Task: among 13 crystals that contain silicon, find one with a minimum direct gap of 4.2 eV, within 0.2 eV. Each candidate is calculated separately with PBEsol+D3(BJ) in GPAW. The crystal structures were relaxed beforehand with r2SCAN, a different method from the one used for these values. The mean atomic mass of each candidate is already known and is listed below:

```
candidate	mean atomic mass (u)
CaMgSi2O6 (C2/c)	21.65
MgSiO3 (Cmcm)	20.08
Cu2SiSe3 (Cc)	65.35
Si3N4 (Fd-3m)	20.04
SiGeO4 (P2_1/c)	27.45
SiGe5N8 (Pm)	35.95
CaZnSi2O6 (C2/c)	25.76
SiGeO4 (P-6m2)	27.45
ZnCdSiGeO6 (R3)	37.45
SiGe7 (Amm2)	67.06
Li2SiO3 (Cmc2_1)	14.99
ZnSi2SnO6 (C2/c)	33.63
Si3SnO8 (P-4m2)	27.58
```

Earlier results for crystals that contain silicon show that those with a higher mean atomic mass mostly have a smaller minimum direct gap, and this guides the choice.

As a first candidate, Cu2SiSe3 gives 0.3 eV. That is too low, so the next candidate should have a lower mean atomic mass: SiGeO4 (P2_1/c), with 27.45 u. It gives 3.1 eV. Since the result is too low, we pick a crystal with a lower mean atomic mass, namely Li2SiO3 (14.99 u), and get 5.6 eV. Drawing a straight line through the last two results gives a mean atomic mass of about 21.97 u. The closest remaining candidate is CaMgSi2O6, at 21.65 u, which gives 5.1 eV. That is too high, so the next candidate should have a higher mean atomic mass: CaZnSi2O6, with 25.76 u. It gives 4.3 eV. The search among the candidates therefore ends with this crystal, whose result lies within the tolerance.